## Choosing the biaxial strain in the (0001) plane for a desired strain normal to the plane in Zn4CdSe3S2 (R3m)

At which biaxial strain in the (0001) plane does the strain normal to the plane of Zn4CdSe3S2 (R3m) come to 1.5 %, within 0.2 %? This is determined here with HSE06 calculations carried out in VASP. It should be kept in mind that the runs are restricted to the settings -2.4, -1.2, +1.2 and +2.4 %.

The search begins at +2.4 %, where the result is −1.7 %. So far the value is too low. Since a crystal that is stretched in a plane usually gets thinner across it, the next setting should lie on the side that corrects this, and −1.2 % was chosen. It gave 0.8 %. A straight line through the last two results reaches the target at about −2.2 %. The nearest available setting is −2.4 %, which gives 1.6 %. This is close enough to the target to end the search, which took three runs in total.

The runs discussed so far are summarised in the table below, which keeps the order in which they were performed.

| strain (%) | normal strain (%) |
|---|---|
| 2.4 | −1.7 |
| −1.2 | 0.8 |
| −2.4 | 1.6 |